Locating a target mean nearest-neighbour distance within crystals that contain vanadium

The question is which of 10 crystals that contain vanadium has a mean nearest-neighbour distance equal to 2.7804 Å to within 0.0400 Å. Candidates are calculated one after another with PBE, using CP2K. Each candidate is listed with its mean atomic mass, which does not need to be calculated.

```
candidate,mean atomic mass (u)
NbVN2 (P-6m2),43
NbVO5 (P2/m),32
VW3 (Cmmm),151
Zr2NbV2Re (C2/m),94
TaNb3V2C6 (C2/m),53
ScZrTaV (Pmm2),92
ZrTaVSi6 (P2),55
Na2SrV4O12 (P4/nbm),28
VInO4 (P-42_1m),38
NbV (Cmmm),72
```

The choice is guided by earlier results for crystals that contain vanadium: in these, the mean nearest-neighbour distance is mostly larger where the mean atomic mass is higher. Candidate 1: VInO4. Calculated mean nearest-neighbour distance: 1.8866 Å. Below target. Selecting a higher mean atomic mass: Zr2NbV2Re, mean atomic mass 94 u, result 2.7847 Å. This crystal is the one sought, and the search ends.